## Memo: thickness of a film with (11-20) faces needed to reach a target work function for NbMoN2 (P-6m2)

To find the thickness of a film with (11-20) faces that brings the work function of NbMoN2 (P-6m2) to 3.813 eV (within 0.006 eV), a series of PW91 calculations was run in SIESTA. The crystal structures had been relaxed with PBEsol before these calculations. Only the following settings can be checked: 4.4, 5.9, 7.3 and 8.8 Å.

First, at 4.4 Å: 3.749 eV.

Run one was made at the end of the range and returned too low a value. That leaves settings on one side only. 5.9 Å comes next and gives 3.754 eV.

The last step went the right way but not far enough, so 7.3 Å, further on, is next. It gives 3.817 eV.

The result meets the target (3.813 eV) within tolerance. Search complete.